This section searches for the share of Zn replaced by Mg that gives ZnO (wurtzite) a density of 5.470 g/cm³, within 0.100 g/cm³, using PBE in VASP. Only the settings 0, 16.7, 66.7, 83.3 and 100 % can be used for runs.

The search begins with a run at 16.7 %, which gives 5.004 g/cm³.

That falls short of the target. To learn which way to move, we run a second calculation at 83.3 % and obtain 3.212 g/cm³.

Moving that way made things worse, so the next run is at 0 %, on the opposite side. It yields 5.443 g/cm³.

The result is within the tolerance, which ends the search.